We want to find the strain along [0001] under uniaxial stress at which SrAg4SbAs (R3m) has a mean nearest-neighbour distance of 2.7803 Å, give or take 0.0004 Å. To get there, we run PET-OMAD-S in UPET. Keep in mind that the choices are -2.4, -1.6, -0.8 and 0 %. We can't do a run at any other setting.

At 0 %, the result is 2.7859 Å. So far the result is too high. The physics helps here: stretching a crystal usually moves its atoms apart. Following that, we pick −0.8 %, which comes out at 2.7831 Å.

The linear estimate from the last two runs puts the target at about −1.60 %. At −1.6 %, the nearest option, we get 2.7804 Å. This is close enough to 2.7803 Å, within the tolerance, so the search is done after three runs.